# Finding the shear strain ε_xy that gives MgSe (rock salt) a chosen energy above the undeformed crystal

Calculations with LDA in the unnamed code are used to find the shear strain ε_xy at which MgSe (rock salt) has an energy above the undeformed crystal of 1.5 meV/atom. A deviation of up to 0.2 meV/atom is accepted. Runs can only be done at +0.29, +0.57, +0.86, +1.14, +1.43, +1.71 and +2 %.

The first setting is +0.57 %, and it gives 0.4 meV/atom.

The current result is too low, and the energy rises as the crystal is deformed further. The search therefore continues with +1.43 %, which gives 2.3 meV/atom.

The target is enclosed by the runs at +0.57 % and +1.43 %. The next run, at +1.14 %, lies between them and gives 1.5 meV/atom.

This result is close enough to the target, so no further run is needed.